Screening sheets that contain germanium for a target effective electron mass

Which of 9 sheets that contain germanium has an effective electron mass of 0.136 mₑ, to within 0.020 mₑ? To answer this, candidates are calculated one after another with r2SCAN+rVV10, using VASP 6.6.1.

The band gap of each candidate is known from earlier calculations and is listed below.

| candidate | form | band gap (eV) |
|---|---|---|
| Ge2Sb4Te5Se3 | single layer | 0.750 |
| ZnGeSn2O4 | single layer | 2.712 |
| GeO | 3 layers | 1.455 |
| GeSnSb4Te8 | single layer | 0.610 |
| GeSn2Se3S3 | 2 layers | 0.693 |
| Ge5Sn3Se4S4 | single layer | 1.030 |
| ScGeBiTe4 | single layer | 1.035 |
| GeSnS3 | single layer | 2.228 |
| GeH | single layer | 1.575 |

The choice among the candidates draws on earlier results for sheets that contain germanium, in which those with a larger band gap mostly also have a larger effective electron mass. The search started from Ge5Sn3Se4S4, for which the calculated effective electron mass is 0.287 mₑ. The last result is too high, so a crystal with a smaller band gap was taken next: Ge2Sb4Te5Se3, with a band gap of 0.750 eV. It gave 0.139 mₑ. This identifies the crystal sought, and no further candidates need to be examined.